The biaxial strain in the (0001) plane is sought at which the mean nearest-neighbour distance of In4SbAs3 (P3m1) reaches 2.6995 Å, within 0.0010 Å. This is answered by calculations with PBE in CP2K 2026.2. No settings other than -1.6, -0.8, 0, +0.8 and +1.6 % can be used for the runs.

The first run is made at 0 %. It gives 2.7137 Å. −1.6 % is chosen next. The reason is that the current value is too high and stretching a crystal usually moves its atoms apart. The run at −1.6 % gives 2.6997 Å. The result is close enough to 2.6995 Å, and the search is complete.